In this exercise, the shear modulus of 13 crystals of three elements is calculated one candidate at a time, using SevenNet-0 in SevenNet, until one comes within 4.0 GPa of 18.0 GPa. Earlier calculations have already provided the mean nearest-neighbour distance for all the candidates, which are listed here.

| candidate | structure | mean nearest-neighbour distance (Å) |
|---|---|---|
| ZnGeTe2 | R-3m | 2.9226 |
| Na2PtC2 | P-3m1 | 1.9823 |
| CsTlBr3 | cubic perovskite | 3.1815 |
| AgPtMo2 | Pmm2 | 2.6911 |
| Ti3Al3C5 | P6_3/mmc | 2.0547 |
| Al2In3P5 | Imm2 | 2.4457 |
| MgSiO3 | C2/m | 1.7114 |
| Hf6TaC7 | R-3m | 2.3032 |
| GaFeCo2 | Heusler | 2.4783 |
| CuScO2 | R-3m | 1.9158 |
| MgSb2O6 | P-42_1m | 1.9620 |
| TiWC2 | P4/mmm | 2.1210 |
| Ni2BiSb | P-6m2 | 2.5793 |

To guide the choice, we rely on earlier results for crystals of three elements: where the mean nearest-neighbour distance is larger, the shear modulus is mostly lower.

Our first candidate, MgSiO3, gives 73.2 GPa. The value lies above the target, and the next choice is therefore Hf6TaC7, with a larger mean nearest-neighbour distance of 2.3032 Å. Its result is 145.8 GPa. The rule of thumb fails here: Hf6TaC7 lies further from the target than before. The mean nearest-neighbour distance is not all that counts, and the search continues. Since the value is too high, we try CsTlBr3, whose mean nearest-neighbour distance is larger at 3.1815 Å. The result is 7.1 GPa. Since the value is too low, we try ZnGeTe2, whose mean nearest-neighbour distance is smaller at 2.9226 Å. The result is 17.4 GPa. ZnGeTe2 meets the target with 17.4 GPa, after four runs.